Locating the pressure at which MoS2 (P6_3/mmc) reached the desired volume per atom

Calculations with PBE+D3(BJ) in VASP 6.6.1 were made to find at which pressure the volume per atom of MoS2 (P6_3/mmc) would come to 16.69 Å³, with a tolerance of 0.08 Å³. No settings other than 0, 2, 4 and 8 GPa could be used for the runs.

A first run was made at 8 GPa. It gave 15.62 Å³. The value obtained so far was too low. Since pressure lowers the volume per atom, the next run used 2 GPa, which gave 16.69 Å³. This lay within the tolerance of the target, and the search ended there after two runs.